## How the biaxial strain in the (0001) plane changes the band gap of LuScO3 (P3m1)

Our task concerns LuScO3 (P3m1). We look for the biaxial strain in the (0001) plane at which its band gap is 3.879 eV, within 0.004 eV. The calculations use MS2 and run in GPAW 26.7.0. Keep in mind how the structures were prepared. They were relaxed earlier with PBEsol. Only the following settings can be chosen for a run: 0, +0.8, +1.6 and +2.4 %.

Our starting point is 0 %. There the calculation gives 3.966 eV. The first run sat at one end of the range of settings, and its result came out too high. That leaves settings on one side only. The next run, at +0.8 %, gives 3.936 eV. Let us use a straight line through the last two results. It suggests about +2.32 %. The closest setting we can run is +2.4 %. The result there is 3.878 eV. We have hit the target within the tolerance. The search is over.